# Finding the biaxial strain in the (001) plane at which W (bcc) reaches a target basal-plane product of resistivity and mean free path

To locate the biaxial strain in the (001) plane at which W (bcc) attains a basal-plane product of resistivity and mean free path of 8.49 ×10⁻¹⁶ Ω m² within 0.09 ×10⁻¹⁶ Ω m², we performed r2SCAN calculations in the unnamed plane-wave code at several settings. Only the settings -3, -1.5, +1.5 and +3 % are admissible in the runs, which means that the search proceeds over these values alone.

Starting at -3 %, we obtain 7.76 ×10⁻¹⁶ Ω m². With the first run placed at the outermost setting and its result below the target, every remaining candidate lies on one side. The next step is -1.5 %, and it gives 8.44 ×10⁻¹⁶ Ω m². Since this falls inside the tolerance, the search ends, after two runs in total.